### Finding the biaxial strain in the (001) plane at which ZnCdSeS (Pmm2) reaches a target volume per atom

This section asks which biaxial strain in the (001) plane gives ZnCdSeS (Pmm2) a volume per atom of 24.86 Å³, within 0.03 Å³, and answers it with PBE calculations in VASP. Calculations can be done at -1.6, -0.8, 0, +0.8 and +1.6 % and at no other setting.

At 0 %, the first run gives 24.72 Å³. It is known that stretching a crystal usually gives it more volume. With the current value too low, the search continues at +1.6 %, which yields 25.00 Å³.

A straight line through the last two runs reaches the target at about +0.80 %. The nearest setting available is +0.8 %, which gives 24.87 Å³. This is within the tolerance, and the search ends.